### Searching crystals that contain silver for a target formation energy

The task is to find, among 13 crystals that contain silver, a crystal whose formation energy is -1.519 eV/atom within 0.080 eV/atom. Each candidate is calculated in turn with PBE+U, using VASP 6.6.1. The following table gives the known mean atomic mass for every candidate.

| candidate | mean atomic mass (u) |
|---|---|
| Na7Ni5AgO10 (Cm) | 31.40 |
| MnFe2Ag6O6 (C2/c) | 60.66 |
| LiNi6Ag2F18 (P321) | 33.96 |
| NiAg2F5 (C2/c) | 46.18 |
| BaV2Ag2O7 (I4/mmm) | 47.25 |
| CrCuAgF6 (P4_2nm) | 37.49 |
| VAgO2 (P4_12_12) | 47.70 |
| SrFeAgF6 (P-31c) | 40.59 |
| RbNiAgF5 (Imma) | 43.38 |
| MnAlAg2F7 (Ima2) | 39.15 |
| Gd3Ag4Ge (I4/mcm) | 121.98 |
| V3AgF10 (Fdd2) | 32.19 |
| CsGd2Ag3Se5 (Cmcm) | 105.99 |

Earlier results hold a useful trend for crystals that contain silver. Their formation energies mostly rise with their mean atomic masses, so a higher mean atomic mass points to a higher formation energy, and this guides the choice.

The calculation for RbNiAgF5, the first candidate, gives -2.201 eV/atom. Below the target: the next choice is MnFe2Ag6O6, with a higher mean atomic mass of 60.66 u, giving -0.808 eV/atom. Linear estimate for the mean atomic mass: about 51.84 u. The nearest remaining candidate, VAgO2 at 47.70 u, gives -1.533 eV/atom. The match is within the tolerance, so the search over crystals is complete.